### What strain along [1-100] under uniaxial stress brings InAgO2 (R-3m) to the wanted transverse strain

Problem: find the strain along [1-100] under uniaxial stress for which the transverse strain of InAgO2 (R-3m) is 0.317 %, within 0.060 %. Method: calculations with PBEsol, carried out in the unnamed plane-wave code. Calculations can only be carried out at the following settings: -2.4, -1.2, +1.2 and +2.4 %.

We start at +1.2 %. The result is −0.304 %. The value so far is too low. Since a crystal that is stretched in one direction usually shrinks across it, the next setting to try is −2.4 %, which gives 0.651 %.

The linear estimate from the last two runs is about −1.1 %. The closest setting we can use is −1.2 %, and there the result is 0.318 %. No more runs are needed, since this result is within the tolerance of the target.